Which of these 13 crystals of the Cu3Au type has a longitudinal speed of sound of 3.1 km/s, within 0.1 km/s? We find out by running PET-OMAD-S in UPET 0.3.1 on one candidate at a time. From earlier calculations we already have the mean nearest-neighbour distance of each candidate, and we put them in a table.

```
candidate  mean nearest-neighbour distance (Å)
ScPd3                                   2.7905
Ti3Al                                   2.8345
Au3Pt                                   2.8501
Au3Rh                                   2.8274
TaCo3                                   2.5372
Pd3Rh                                   2.7225
Cd3Au                                   2.9982
Cu3Ir                                   2.5749
PdIr3                                   2.7130
AlAu3                                   2.8540
YSn3                                    3.2849
CuIr3                                   2.6771
Ni3Ge                                   2.4911
```

We lean on a trend from earlier results. In crystals of the Cu3Au type, the ones with a larger mean nearest-neighbour distance mostly show a lower longitudinal speed of sound, and that tells us where to look.

We start with Au3Rh, and its longitudinal speed of sound comes out at 3.6 km/s.

Too high. We move to a larger mean nearest-neighbour distance and take AlAu3, whose mean nearest-neighbour distance is 2.8540 Å. It gives 3.2 km/s.

This crystal fits 3.1 km/s, and the search ends here after two runs.